We seek, among 11 crystals that contain indium, a crystal whose maximum zone-centre phonon frequency without LO shift is 340.72 cm⁻¹, to within 20.00 cm⁻¹. Candidates are calculated one after another with r2SCAN in VASP 6.6.1.

For each candidate, the volume per atom is already known from previous calculations. The table below shows these values.

```
candidate           volume per atom (Å³)
In3Sb2P (I-4m2)                     31.8
InTlS2 (I4/mcm)                     26.1
CaIn3 (Cu3Au type)                  25.8
GaInBi2 (P3m1)                      35.4
AlIn2Sb3 (I-4m2)                    33.2
Al2InSb3 (I-4m2)                    31.3
GaInSbP (Pmm2)                      27.2
AlInSbN (P-4m2)                     20.4
In3As2N (I-4m2)                     23.5
InBi (zinc blende)                  38.5
InAlN2 (R-3m)                       10.4
```

Among crystals that contain indium, a larger volume per atom has in earlier results mostly gone together with a lower maximum zone-centre phonon frequency without LO shift. The search draws on this tendency. Starting with In3Sb2P, we obtain 276.50 cm⁻¹. Since the value is too low, the next candidate should have a smaller volume per atom. For GaInSbP (27.2 Å³), the result is 304.29 cm⁻¹. The last two results define a straight line. It reaches the target at a volume per atom of roughly 21.2 Å³, so AlInSbN, at 20.4 Å³, is next. Its value is 568.76 cm⁻¹. A straight line through the last two results puts the target at a volume per atom of about 26.3 Å³. Among the remaining candidates, InTlS2 comes nearest with 26.1 Å³, and it gives 336.66 cm⁻¹. The tolerance is satisfied. The search ends with this crystal.